This entry records the search for the strain along [010] under uniaxial stress at which the density of SiGe4Sn5 (Cm) reaches 5.627 g/cm³, within 0.004 g/cm³. Each run is an LDA calculation performed in CP2K 2026.2. Calculations are available only at the following settings: 0, +1, +2 and +3 %.

A first calculation at 0 % returns 5.659 g/cm³.
So far the result is too high. It is known that stretching a crystal usually lowers its density. The search therefore moves to +1 %, which yields 5.628 g/cm³.
This lies within the tolerance around the target of 5.627 g/cm³, and the search ends after two runs.